### Finding the strain along [110] under uniaxial stress that gives AgInTe2 (I-42d) a chosen volume per atom

Let's find the strain along [110] under uniaxial stress at which the volume per atom of AgInTe2 (I-42d) hits 33.507 Å³, within 0.010 Å³. We use the unnamed code with r2SCAN+rVV10 for each run. The list of possible settings is short: 0, +0.75, +1.5 and +2.25 %. Nothing outside that list can be run.

At 0 %, our first calculation comes out at 33.443 Å³. The value so far is too low. We know that stretching a crystal usually gives it more volume, so the next setting should be on the side this points to. That is +1.5 %, and it gives 33.580 Å³.

A straight line through the two most recent points crosses the target at about +0.70 %. Running at the nearest setting, +0.75 %, gives 33.513 Å³. That is within the tolerance of the target, so the search ends here.

The table below lists every run from this section, in the order we ran them.

```
strain (%)	volume per atom (Å³)
0	33.443
1.5	33.580
0.75	33.513
```